**Finding the pressure at which SiGe2 (C2/m) reaches a set volume per atom**

Aim: find the pressure at which the volume per atom of SiGe2 (C2/m) reaches 22.9 Å³, within 0.1 Å³. Calculations with GFN1-xTB in tblite answer this. Only the settings 0, 2, 4 and 8 GPa can be computed.

Run 1 is at 0 GPa. It gives 23.5 Å³. The value is too high. We know that pressure lowers the volume per atom. So we move to 4 GPa. The result is 22.4 Å³. The last two runs define a straight line. It meets the target near 2.2 GPa. The closest setting is 2 GPa, which gives 22.9 Å³. The result is close enough to the target. No further run is needed.